## Finding the pressure that gives MnBr2 (C2/m) a chosen volume per atom

This search looks for the pressure that gives MnBr2 (C2/m) a volume per atom of 24.100 Å³, to within 0.070 Å³. Each run is a vdW-DF-C09 calculation in SIESTA 5.4.2. The possible settings are 0, 0.5, 1 and 1.5 GPa. Values between them were not calculated.

The first run is made at 1.5 GPa. The result is 23.950 Å³.

The last result was too low. In general, pressure lowers the volume per atom. This led to 1 GPa as the next setting, with a result of 24.298 Å³. Between the neighbouring settings 1 GPa and 1.5 GPa, the result crosses the target of 24.100 Å³. Both results remain outside the tolerance. Of the two, 1.5 GPa comes closest, with 23.950 Å³. By a straight line, the target would be reached at about 1.28 GPa.